For CdCu2GeSe4 (I-42m), we searched for the shear strain ε_xz at which the energy above the undeformed crystal equals 1.5 meV/atom to within 0.2 meV/atom, using PBEsol as implemented in the unnamed plane-wave code. Runs could be performed only at +0.4, +0.8, +1.2, +1.6 and +2 %.

A first run at +0.8 % gives 0.6 meV/atom. At this point the value is too low. It is known that the energy rises as the crystal is deformed further. Following this, we chose +1.6 %, which gives 2.4 meV/atom. The target therefore lies between the results at +0.8 % and +1.6 %, so the next run is at +1.2 %, between the two. It gives 1.4 meV/atom. This value is close enough to the target of 1.5 meV/atom, and no further runs are needed.